The aim here is to find the pressure at which the minimum direct gap of NaAuRe2O8 (I-4) comes to 1.08 eV, within 0.01 eV. Each step is a BLYP calculation run in VASP. The crystal structures had been relaxed beforehand with a different method, PBEsol. Calculations are available only at 0, 1.5, 3, 4.5 and 6 GPa, so the answer has to be one of these settings.

We begin at 0 GPa and obtain 1.26 eV. The first run used a setting at the end of the available range, and its result was too high. Only settings on one side therefore remain, and the next to try is 3 GPa, which gives 1.16 eV. The linear estimate from the last two runs is about 5.4 GPa. The nearest setting we can use is 6 GPa, giving 1.08 eV. The result is therefore acceptable and no further runs are needed.